Screening crystals of space group Aem2 for a given formation energy

This brief looks among 10 crystals of space group Aem2 for one with a formation energy of −0.78 eV/atom, with a tolerance of 0.02 eV/atom. Runs use PBE in the unnamed code, one candidate at a time. Earlier calculations supply the following volumes per atom for the candidates.

```
candidate,volume per atom (Å³)
AlCuSiSe4,23.59
Al3In3Sb2AsP3,26.63
Ta3O2,14.49
Ta3S2,18.48
AlGaAg2Se4,25.78
Mg6BiSbAs2,27.32
Ta3Se2,24.24
In4SbAs2P,30.40
CdGeAs2,26.47
MgZnCdHgSe4,27.58
```

Guide for the choice: in earlier results for crystals of space group Aem2, crystals with a larger volume per atom have mostly had a higher formation energy.

The search begins with CdGeAs2, with a formation energy of −0.07 eV/atom. That is too high, so I turn to a crystal with a smaller volume per atom: Ta3O2, at 14.49 Å³. It gives −1.51 eV/atom. The result is below the target. Next is AlCuSiSe4, whose volume per atom is larger at 23.59 Å³. It gives −0.43 eV/atom. The result is above the target. Next is Ta3S2, whose volume per atom is smaller at 18.48 Å³. It gives −0.77 eV/atom. This is the crystal I was looking for, so the search ends here.